The aim is to find the biaxial strain in the (001) plane at which the mean nearest-neighbour distance of Ag (fcc) reaches 2.86 Å, within 0.01 Å. Calculations with EAM in LAMMPS 22 Jul 2025 are used to answer this. Runs can be performed at -3, -2, -1 and 0 %, and at no settings in between.

The first run, at −2 %, gives 2.83 Å. At this point the result is too low. It is known that stretching a crystal usually moves its atoms apart. This points the search toward 0 %, where the value is 2.89 Å. From the last two runs, a linear estimate puts the target at about −1.0 %. The closest setting available is −1 %, and there the result is 2.86 Å. That value is close enough to the target of 2.86 Å, and no further runs are needed.